Finding the right biaxial strain in the (0001) plane for a chosen strain normal to the plane in Ti4AlN3 (P6_3/mmc)

At which biaxial strain in the (0001) plane does the strain normal to the plane of Ti4AlN3 (P6_3/mmc) reach −0.5 %, within 0.1 %? Calculations with PBEsol in Quantum ESPRESSO can answer this. Runs were possible at a fixed set of settings only. These were -2, -1, +1 and +2 %.

At +2 %, the calculation gives −1.1 %.

The search tries −1 % next and gets 0.6 %. The reason for this choice is simple. The value was too low, and a crystal that is stretched in a plane usually gets thinner across it.

A linear estimate puts the target at roughly +0.9 %. We try +1 %, the nearest setting, and get −0.5 %.

That is within the tolerance, and the search ends.